# Selecting from crystals that contain nickel a crystal of given volume per atom

Which of 12 crystals that contain nickel attains a volume per atom of 10.5 Å³, within a tolerance of 0.2 Å³? Candidates are calculated in turn, at the PBEsol level in VASP 6.6.1. The mean atomic mass is already known for every candidate and is listed in the following table.

```
candidate  structure  mean atomic mass (u)
NiCu            C2/m                    61
CoNiRuGe6       P3m1                    73
CoNi3H4        Pm-3m                    30
CoNi2Pd         Pmm2                    71
NiRu2         P4/nmm                    87
Fe2Ni3Pt3       Pmmm                   109
LaNiAsO       P4/nmm                    72
Ni2RuPb      Heusler                   106
YNiO3           R-3c                    39
Co6NiPd       Pmn2_1                    65
YNi2B2C       I4/mmm                    40
Zn5Ni4Pt        C2/m                    76
```

In earlier results for crystals that contain nickel, the mean atomic masses and volumes per atom have mostly risen together, a higher mean atomic mass usually meaning a larger volume per atom. The selection follows this pattern.

The calculation for Ni2RuPb, the first candidate, yields 14.0 Å³.

Being too high, the result points towards a lower mean atomic mass. The choice falls on Zn5Ni4Pt (76 u), which gives 12.1 Å³.

This is too high, so a crystal with a lower mean atomic mass is taken next: NiCu, whose mean atomic mass is 61 u. It gives 10.8 Å³.

To lower the result, a candidate with a lower mean atomic mass is needed, and YNi2B2C (40 u) is calculated next, giving 10.6 Å³.

This is the crystal that was sought, and the search ends after four runs.